Among 10 crystals that contain aluminium, one with a minimum direct gap of 2.80 eV within 0.10 eV is sought. Candidates are calculated one after another using LDA in VASP. The calculations start from structures that had already been relaxed with PBEsol. For each candidate, the mean atomic mass is available in advance:

```
candidate    structure  mean atomic mass (u)
LiAlO2        P4_12_12                  16.5
VAlSe4             I-4                  65.6
AlInO3             R32                  38.0
AlIn2B3N6         P31m                  31.1
Al3In2SbAs4        R3m                  73.2
Sc2AlN3           C2/c                  26.5
AlInP2             R3m                  50.9
AlInBAs3          Imm2                  62.9
ScAl2InO6       P2_1/c                  31.0
Al5InN6           C2/m                  27.8
```

The choice of candidates rests on a trend seen in earlier results for crystals that contain aluminium, where a higher mean atomic mass mostly comes with a smaller minimum direct gap.

1. For the first candidate, LiAlO2, the calculation gives 4.64 eV.
2. A result above the target calls for a crystal with a higher mean atomic mass. The next candidate, AlInO3 (38.0 u), gives 2.85 eV.

This crystal is therefore the one sought, and the search ends.